Among 10 crystals of space group R-3, we seek one whose Debye temperature is 470 K within 10 K, calculating candidates one by one with PBE in the unnamed plane-wave code. Earlier calculations give the volume per atom of each candidate, listed in the table below.

```
candidate  volume per atom (Å³)
GaInS3                     20.8
MgCuO3                     10.1
GaInO3                     11.6
MgGeO3                     10.1
TiMnO3                     11.0
Al3GaO6                     9.6
Li2TaAsO6                   9.9
Li2NbVO6                   10.1
TiNiO3                     10.2
MgTiO3                     10.5
```

The choice is guided by earlier results for crystals of space group R-3: in these, a larger volume per atom mostly comes with a lower Debye temperature. The search opens with Al3GaO6, at 794 K. A value that is too high calls for a larger volume per atom, so GaInS3, whose volume per atom is 20.8 Å³, is calculated next, giving 287 K. With the result below the target, the search moves to a smaller volume per atom and takes GaInO3 (11.6 Å³), which gives 473 K. This is the crystal that matches 470 K, found after three runs.